# Finding the biaxial strain in the (0001) plane that gives CoCuAg2 (P-6m2) a wanted Fermi velocity

Using PBE in FLEUR MaX-R8.1, we calculate the Fermi velocity of CoCuAg2 (P-6m2) at several values of the biaxial strain in the (0001) plane until it reaches 4.380 ×10⁵ m/s, within 0.009 ×10⁵ m/s. Here the available settings are -0.5, 0, +0.5 and +1 %, and results exist for no others.

Starting at 0 %, the result is 4.501 ×10⁵ m/s.
The value is above the target, but one run alone does not show the direction, so we try +0.5 % next and obtain 4.439 ×10⁵ m/s.
A straight line through the last two runs reaches the target at about +0.98 %. The nearest available setting is +1 %, which gives 4.374 ×10⁵ m/s.
That is close enough to the target, and the search is complete after three runs.